### Searching crystals that contain oxygen for a target band gap

Below, 9 crystals that contain oxygen are examined one at a time until one has a band gap within 0.100 eV of 4.361 eV. Each band gap is calculated with PBE+D3(BJ) in VASP. The atomic positions and cell shapes were taken from a prior relaxation with PBEsol. The following table lists the known mean atomic mass of each candidate.

```json
[
  {"candidate": "BiAsO4 (P2_1/c)", "mean atomic mass (u)": 58.0},
  {"candidate": "SbO2 (C2/c)", "mean atomic mass (u)": 51.3},
  {"candidate": "Ba8As4H2O (I4/mmm)", "mean atomic mass (u)": 94.4},
  {"candidate": "ZnCd2HgO4 (P3m1)", "mean atomic mass (u)": 69.3},
  {"candidate": "Ba2PbO4 (I4/mmm)", "mean atomic mass (u)": 78.0},
  {"candidate": "CdCu2SnO4 (P-3m1)", "mean atomic mass (u)": 52.8},
  {"candidate": "SiGe3O8 (R-3)", "mean atomic mass (u)": 31.2},
  {"candidate": "La2AlGaO6 (R-3)", "mean atomic mass (u)": 47.1},
  {"candidate": "Ag8SO3 (F-43m)", "mean atomic mass (u)": 78.6}
]
```

For crystals that contain oxygen, earlier results suggest that a higher mean atomic mass usually comes with a smaller band gap, and the search follows this. Starting with BiAsO4, we obtain 3.335 eV. Since the value falls short of the target, La2AlGaO6 was taken next because of its lower mean atomic mass of 47.1 u. The result is 4.348 eV. This crystal is the one the search was for. It took two runs to find it.